Selection of a crystal from crystals of space group I4_1/amd by its density

This search covers 14 crystals of space group I4_1/amd. It looks for a density of 8.80 g/cm³, within 0.30 g/cm³. Each run is a PBE calculation in the unnamed plane-wave code for a single candidate.

For each candidate, the mean atomic mass is already known. It is given below.

```
candidate	mean atomic mass (u)
Te	127.6
La2O	97.9
Hg	200.6
KC4	17.4
Se	79.0
Al	27.0
Cs	132.9
Zn2Se	69.9
Zn2H	43.9
BiVO4	54.0
Na	23.0
Fe	55.8
ZrSi2	49.1
I	126.9
```

Among crystals of space group I4_1/amd, a higher mean atomic mass mostly goes with a higher density. Earlier results show this. The search uses it as a guide.

The first candidate is KC4. Its density comes out as 1.68 g/cm³. Since the value is too low, Cs follows. Its mean atomic mass of 132.9 u is higher. The calculation gives 1.79 g/cm³. Too low. The next pick is Hg, whose mean atomic mass is higher, at 200.6 u. It gives 11.50 g/cm³. After three runs, the search is closed without a result. By the guiding rule and the values obtained, the wanted crystal should have a mean atomic mass between 132.9 u and 200.6 u. No remaining candidate has a mean atomic mass in that range. The nearest value came from Hg, at 11.50 g/cm³.